Finding the shear strain between [100] and [010] at which TiZnTl2S4 (C2/m) reaches a target mean nearest-neighbour distance

We determine at what shear strain between [100] and [010] the mean nearest-neighbour distance of TiZnTl2S4 (C2/m) comes to 2.569 Å within a tolerance of 0.001 Å. The calculations are carried out with PET-MAD-S 1.6 in UPET. Within the present set of calculations, the setting can take only the values 0, +1.5, +3 and +4.5 %, and values in between are not accessible.

The first run, at 0 %, gives 2.586 Å. With the first run placed at the outermost setting and its result above the target, every remaining candidate lies on one side. The next step is +1.5 %, and it gives 2.581 Å.

Fitting a straight line to the last two results suggests a setting of about +5.1 %. The run at +4.5 %, which is closest to this estimate, gives 2.569 Å. This lies within the tolerance around the target of 2.569 Å, so the search ends here after three runs.